At what biaxial strain in the (0001) plane does the band gap of ZrCdAu6Se6 (R3) reach 1.19 eV, within 0.01 eV? Calculations with GLLB-SC in GPAW were used to find out. Structures were relaxed with PBEsol first, and the properties were then calculated on those fixed structures with a different method. Bear in mind that we can only look at -0.75, 0, +0.75 and +1.5 %, since those are the settings for which runs can be done here.

The first run, at +1.5 %, gives 1.23 eV. The first run sat at one end of the available settings and its value came out too high. That leaves only the settings on one side, so the next run uses 0 %, which gives 1.16 eV. From the last two runs, a linear estimate places the target at about +0.64 %. At +0.75 %, the closest available setting, the result is 1.19 eV. That meets the target within the tolerance, which ends the search after three runs.